Screening point defects in crystals that contain mercury for a target change in volume per atom

The workflow calculates the change in volume per atom of 8 point defects in crystals that contain mercury, one at a time. It stops when a result lies within 0.100 % of 1.046 %. The calculations use r2SCAN+SOC in the unnamed plane-wave code.

Each candidate has a distance to the site's neighbours from earlier calculations. These values are collected in the following table.

\begin{tabular}{lrrr}
\hline
candidate & crystal structure & defect & mean distance to neighbours (Å) \\
\hline
Cu2HgSnTe4 & I-42m & Bi-doped, cell of 32 atoms & 3.0667 \\
Cu2HgSiTe4 & I-42m & Sb-doped, cell of 40 atoms & 2.8655 \\
HgS & zinc blende & 12.5\% Cl & 2.8688 \\
ZnHgSn2Sb4 & I-4 & 20\% Tl & 2.8859 \\
CdHgTeS & P-4m2 & 25\% Ga & 2.4994 \\
Cu2HgGeS4 & Pmn2\_1 & In-doped, cell of 32 atoms & 2.4557 \\
Cd3Hg2SeS4 & I-4m2 & Sb-doped, cell of 30 atoms & 2.6490 \\
MgZn2Hg2Te5 & I-4m2 & Au-doped, cell of 50 atoms & 2.7326 \\
\hline
\end{tabular}

For point defects in crystals that contain mercury, earlier results show a trend. Where the distance to the site's neighbours is larger, the change in volume per atom is mostly larger. The choice of candidates follows this trend. Candidate one is Bi-doped Cu2HgSnTe4. It yields 2.319 %. The result lies above the target. The search moves to a smaller distance to the site's neighbours. The next candidate is ZnHgSn2Sb4 with 20% Tl, with 2.8859 Å. It yields 1.109 %. Its result matches the target of 1.046 % within the tolerance. This crystal is the one sought.